**Biaxial strain in the (0001) plane needed for a given effective electron mass in YScB2O6 (R-3)**

The question here is at which biaxial strain in the (0001) plane the effective electron mass of YScB2O6 (R-3) reaches 1.587 mₑ, within 0.007 mₑ. It is answered with r2SCAN calculations in VASP 6.6.1. Calculations for this entry are available only at 0, +1, +2 and +3 %.

At +2 %, the starting point, the calculation yields 1.608 mₑ. The value lies above the target. With only one point it is unclear in which direction to move, so the next run is at +3 %. It gives 1.574 mₑ. Between the neighbouring settings +2 % and +3 % the result passes the target of 1.587 mₑ, but neither of them lands within the tolerance. The best available is +3 %, which gives 1.574 mₑ, and a straight line drawn between the two results meets the target at about +2.6 %.